The target is a mean nearest-neighbour distance of 3.5558 Å for CsCl (CsCl type), within 0.0200 Å. The corresponding share of Cl replaced by I is located by a sequence of PBE calculations in SIESTA 5.4.2. The available runs are restricted to 0, 25, 50, 75 and 100 %, and no intermediate settings can be computed.

The first run, at 100 %, gives 3.9558 Å.

The search began at an extreme of the available settings. The value obtained there was too high, which leaves only settings on one side. Of these, 50 % is taken next and gives 3.7940 Å.

The last step was in the correct direction but too small. A further step to 0 % yields 3.5695 Å.

The target, 3.5558 Å, is thus reached within the tolerance after three runs.